We want to find the biaxial strain in the (100) plane at which BaTi2PbO6 (Pmm2) has a volume per atom of 14.27 Å³, to within 0.05 Å³, using PBE in GPAW. The calculations can only be carried out at -3, -1.5, 0, +1.5 and +3 %, so the answer has to come from among these settings.

At 0 %, the first calculation yields 14.01 Å³. Our current value is too low. Physics points the way here: stretching a crystal usually gives it more volume. Following that, we moved to +1.5 % and obtained 14.29 Å³. With that, the result sits within the tolerance of the target, and the search closes after two runs.